The question here is at which shear strain between [010] and [001] the mean nearest-neighbour distance of HfTi5W2C8 (C2/m) reaches 2.166 Å, within 0.001 Å. We answer it with PBE calculations in the unnamed code. Only the settings 0, +1.12, +2.25 and +3.38 % can be computed, and the search is restricted to these values.

At 0 %, the first calculation gives 2.172 Å. Because the first run already sat at the end of the range and came out too high, every remaining setting lies on one side of it. We therefore continued with +1.12 % and obtained 2.169 Å. From the last two runs, a linear estimate gives about +2.2 %. At +2.25 %, the nearest available setting, the result is 2.164 Å. Between the neighbouring settings +1.12 % and +2.25 % the result crosses the target of 2.166 Å, but neither run is within the tolerance. We therefore report the closer one, +2.25 %, with 2.164 Å. A straight line through the two results suggests the target lies at about +1.8 %.